# TaNb2VS8 (single layer): film height against biaxial strain in its plane

Which biaxial strain in its plane brings the film height of TaNb2VS8 (single layer) to 3.045 Å? We accept results within 0.010 Å. Each run is done with the chgnet package at the CHGNet 0.3.0 level. The list of possible settings is fixed: -2.4, -1.2, 0, +1.2 and +2.4 %. Runs at other settings are not possible.

Starting point: 0 %. This gives 3.138 Å. We are above the target. With one point the direction is unclear, so the next run is at +2.4 %. It yields 3.042 Å. That is within the tolerance of the target. The search ends here. If exactly 3.045 Å is needed, interpolation points to about +2.32 %.